Search log for Si3Pb (R3m): which share of Si replaced by As gives a lattice parameter c of 20.246 Å, with a tolerance of 0.007 Å? Each point is a PBEsol calculation in Quantum ESPRESSO 7.5. Only 0, 4.76, 8.33 and 16.67 % are available as settings for the runs.

At 8.33 %, the first calculation returns 20.401 Å. That is too high, and one run does not show which way to move, so a second run goes at 16.67 %. It gives 21.349 Å.

That step went the wrong way, so the next run is on the other side, at 0 %. It gives 20.232 Å. Between 0 % and 8.33 % the value must cross the target. A run at 4.76 %, in that interval, gives 20.268 Å. Outcome: nothing within tolerance. Results for the neighbouring settings 0 % and 4.76 % lie on either side of 20.246 Å. 0 % comes closest with 20.232 Å, and a straight line between the two reaches the target at about 1.9 %.